For GaIn3Te4 (single layer), the biaxial strain in its plane is varied until the ionisation energy comes within 0.007 eV of 5.282 eV, with each setting calculated in VASP at the PBE level. Only the settings 0, +1.5, +3 and +4.5 % are available for runs.

Starting at 0 %, the first result is 5.399 eV.

The first run was made at the extreme setting of the range, and the value obtained there was too high. Only settings on one side remain, so +1.5 % is run next. It gives 5.341 eV.

A linear estimate places the target at about +3.0 %. Since +3 % is the nearest setting available, the next run is made there, with a result of 5.294 eV.

Since the last change brought the value closer but not yet to the target, a run at +4.5 %, beyond the previous setting, is carried out and yields 5.261 eV.

The search ends without a match. Between +3 % and +4.5 %, which are neighbours among the available settings, the target of 5.282 eV is crossed, yet both results fall outside the tolerance. +3 % comes closest, giving 5.294 eV. Linear interpolation places the target at about +3.5 %.